## Biaxial strain in the (001) plane required for a given mean nearest-neighbour distance of In6AsP5 (C222)

This section determines, by r2SCAN calculations in the unnamed plane-wave code, the biaxial strain in the (001) plane that brings the mean nearest-neighbour distance of In6AsP5 (C222) to 2.5487 Å within 0.0010 Å. Runs can be performed at -2.4, -1.6, -0.8 and 0 %, and at no other setting.

Run 1: at -1.6 %, result 2.5526 Å. The current result is too high, and stretching a crystal usually moves its atoms apart. The search therefore moves to -2.4 %. Result: 2.5464 Å. No available setting meets the tolerance. The target 2.5487 Å lies between the results for -2.4 % and -1.6 %, which are neighbouring settings, but neither result is close enough. The closer of the two is -2.4 %, with 2.5464 Å. Linear interpolation between the two results reaches the target at about -2.10 %.